This search concerns Ni3P3TeCl3 (R3). We want the strain along [0001] under uniaxial stress at which its volume per atom is 19.269 Å³, within 0.020 Å³. All runs use LDA in CP2K. The available settings are -1.6, -0.8, 0, +0.8 and +1.6 %. No other values can be used.

First we calculate at 0 %. This gives 19.391 Å³. The value so far is too high. Since stretching a crystal usually gives it more volume, we move to −0.8 %. It gives 19.306 Å³. Right direction, too small a step. We continue to −1.6 %. The result is 19.222 Å³. The target 19.269 Å³ lies between the results for −1.6 % and −0.8 %. These two settings are neighbours. Neither result is within the tolerance. The closest is −0.8 %, with 19.306 Å³. A straight line between the two results reaches the target at about −1.15 %.